In this exercise, we look for the share of Ti replaced by Zr at which TiN (rock salt) has a mean nearest-neighbour distance of 2.120 Å, to within 0.010 Å. The calculations use LDA in Quantum ESPRESSO. The available runs cover 0, 25, 50, 75 and 100 %, and no other settings.

At 50 %, the first calculation gives 2.184 Å. The value lies above the target, and one run alone does not show the direction. So we also calculate at 100 % and get 2.263 Å. Drawing a straight line through the last two results, we expect the target at about 9 %. We run at the closest available setting, 0 %, and get 2.087 Å. The linear estimate from the last two runs is about 19 %. Of the available settings, 25 % is nearest. It gives 2.142 Å. Between 0 % and 25 % there is no other setting to try, and the target of 2.120 Å falls between their results. Neither result is within the tolerance. We report 25 % as the closest, with 2.142 Å, and note that a straight line between the two results crosses 2.120 Å at about 15 %.